**Crystals of space group P-6m2 that contain silver: screening by Debye temperature**

The aim is to identify, among 8 crystals of space group P-6m2 that contain silver, a crystal with a Debye temperature within 4.00 K of 337.68 K. The Debye temperature is obtained with EAM in LAMMPS for a single candidate at a time. The mean atomic mass is already known for each candidate and is listed below:

```
candidate,mean atomic mass (u)
NiAg9,102.95
CoCuAg2,84.55
Co2AgPd,83.04
Co6NiAg,65.02
TiCo2Ag,68.40
AlCo2Ag,63.18
CoCu2Ag,73.47
Ag3Pd,107.51
```

Among crystals of space group P-6m2 that contain silver, a higher mean atomic mass has generally gone together with a lower Debye temperature in earlier results, and the search makes use of this. For Co6NiAg, the first candidate, the calculation yields 360.17 K. Being too high, this result points to a crystal with a higher mean atomic mass. The choice falls on CoCu2Ag (73.47 u), which yields 260.47 K. On a linear estimate from the two most recent results, the target corresponds to a mean atomic mass near 66.93 u. The closest remaining candidate is TiCo2Ag, at 68.40 u. Its result is 335.22 K. With 335.22 K, TiCo2Ag reaches the target after three runs.